### ZrHfCl8 (P2): setting the lattice parameter a by share of Cl replaced by Br

Goal: find the share of Cl replaced by Br at which the lattice parameter a of ZrHfCl8 (P2) reaches 6.295 Å, within 0.020 Å. Calculations with PET-MAD-S 1.6+D3(BJ) in UPET are used to answer this. Runs can be done at 0, 37.5, 50, 87.5 and 100 % only.

A first run is made at 37.5 % and gives 6.342 Å. That is too high, and one run does not show which way to move, so a second run goes at 50 %. It gives 6.387 Å. Wrong direction. Switching to the other side, 0 % gives 6.238 Å. Search ends without a match. The target of 6.295 Å lies between the results for 0 % and 37.5 %, which are neighbouring settings, but neither is within tolerance. Closest is 37.5 % at 6.342 Å. A straight line between the two results reaches the target at about 21 %.